Among 13 crystals that contain antimony, we searched for one with a mean nearest-neighbour distance of 2.0221 Å, within 0.0200 Å, calculating one candidate at a time with VASP 6.6.1 at the PBE+D3(BJ) level.

The previously known mean atomic masses of the candidates are collected in the following table.

```
candidate       structure  mean atomic mass (u)
Al3B5Sb8               Pm                  69.3
NbSbS4               P3m1                  57.2
ScSbTe2Se2          P-6m2                  96.6
Bi4Sb4Te3Se3S6         Pm                 106.8
Sb2Se3               C2/m                  96.1
NbSbTe4            Pmn2_1                 120.8
SnSbF               P-6m2                  86.5
InSbTeSe2              Cm                 104.4
BiSbSe2Cl2         P2_1/m                  93.3
Cu2SbBr              P3m1                  82.2
Sb2S2IBr           Pmn2_1                  85.7
AlGa3B4Sb4N4        P-6m2                  51.4
InSb             wurtzite                 118.3
```

In earlier results for crystals that contain antimony, crystals with a higher mean atomic mass mostly had a larger mean nearest-neighbour distance as well, which guides the selection here. The first candidate is SnSbF, with a calculated mean nearest-neighbour distance of 2.7934 Å. The value lies above the target, and the next candidate, AlGa3B4Sb4N4, has a lower mean atomic mass of 51.4 u. It yields 2.0108 Å. With this result, the search has found the crystal it was looking for, after two runs.